# Sb2O5 (P2_1/c): setting the lattice parameter c by pressure

At which pressure does the lattice parameter c of Sb2O5 (P2_1/c) reach 7.13 Å, within 0.01 Å? We answer this with r2SCAN calculations in VASP. Runs are only possible at the settings 0, 2.5, 5 and 10 GPa.

The search begins at 10 GPa, with a result of 7.06 Å.

The current result is too low, and pressure usually shortens the lattice parameters. The search therefore moves to 2.5 GPa and obtains 7.16 Å.

A linear estimate from the last two points puts the target near 4.8 GPa. We run at 5 GPa, the closest setting, and get 7.12 Å.

This meets the target of 7.13 Å within tolerance, and the search ends after three runs in total.